**Which biaxial strain in the (0001) plane gives In2NiAgPd (P3m1) the wanted in-plane stress**

We search for the biaxial strain in the (0001) plane that brings the in-plane stress of In2NiAgPd (P3m1) to -3.47 GPa, with a tolerance of 0.30 GPa. Each run uses PBEsol in VASP. The choice of settings is limited to -1.5, -0.75, +0.75 and +1.5 %.

At +1.5 %, the first calculation yields 3.11 GPa. It is known that more stretching needs more tensile stress. The value so far is too high, so the next run uses -0.75 %, with a result of -1.63 GPa.

The last two runs define a line that meets the target near -1.62 %. Running at -1.5 %, the nearest setting, gives -3.28 GPa. The deviation from the target of -3.47 GPa is within the tolerance, so no further runs are needed.